At what strain along [111] under uniaxial stress does the transverse strain of Lu3ScSb4 (Pm-3m) come to 1.20 %, within 0.10 %? Calculations with PBEsol in VASP answer this. The computed data cover only the settings -3, -1.5, +1.5 and +3 %.

Initially, at +1.5 %, the value is -0.63 %. The result is too low, and because a crystal that is stretched in one direction usually shrinks across it, the correction points toward -1.5 %. The run there gives 0.63 %. A straight line through the last two runs reaches the target at about -2.9 %, and the nearest available setting, -3 %, gives 1.13 %. This meets the target within the tolerance and concludes the search.